Finding a crystal with the wanted band gap among crystals that contain sulfur

The goal is a band gap of 0.33 eV, within 0.04 eV, among 9 crystals that contain sulfur. We calculate candidates one by one with PBE+D3(BJ) in GPAW 26.7.0. The table below lists the volume per atom of each candidate from earlier calculations.

<table>
<tr><th>candidate</th><th>structure</th><th>volume per atom (Å³)</th></tr>
<tr><td>V2TeSeS2</td><td>P3m1</td><td>18.9</td></tr>
<tr><td>ZrHf3Se5S3</td><td>P3m1</td><td>23.2</td></tr>
<tr><td>TiSnS4</td><td>P-3m1</td><td>20.4</td></tr>
<tr><td>WS3</td><td>P-42_1m</td><td>30.0</td></tr>
<tr><td>NbSnSe2S2</td><td>Cm</td><td>22.4</td></tr>
<tr><td>SnSeS</td><td>R3m</td><td>22.5</td></tr>
<tr><td>Hf2TiS6</td><td>C2/m</td><td>20.5</td></tr>
<tr><td>AgBiSCl2</td><td>Cmcm</td><td>23.7</td></tr>
<tr><td>GeS2</td><td>I-42d</td><td>23.0</td></tr>
</table>

We choose candidates using a trend from earlier results for crystals that contain sulfur: where the volume per atom is larger, the band gap is mostly larger.

We start with V2TeSeS2, which gives 0.00 eV. The value falls short, and TiSnS4 (volume per atom 20.4 Å³, which is larger) comes next, giving 0.26 eV. Fitting a straight line to the last two results gives about 20.8 Å³ for the volume per atom. The closest candidate left is Hf2TiS6 (20.5 Å³), which yields 0.30 eV. So this crystal is the one we look for, found after three runs.